Goal: find the biaxial strain in the (111) plane at which the bulk modulus of BN (zinc blende) reaches 399 GPa, within 3 GPa. Calculations with PBEsol in Quantum ESPRESSO 7.5. We can compute at -1, -0.5, 0, +0.5 and +1 %, and at no setting in between.

Starting at 0 %: 386 GPa.

The value falls short of the target. A probe at -1 % returns 412 GPa.

Drawing a line through the last two results gives about -0.50 %. At -0.5 % the result is 399 GPa.

This is within tolerance of the target, so the search ends.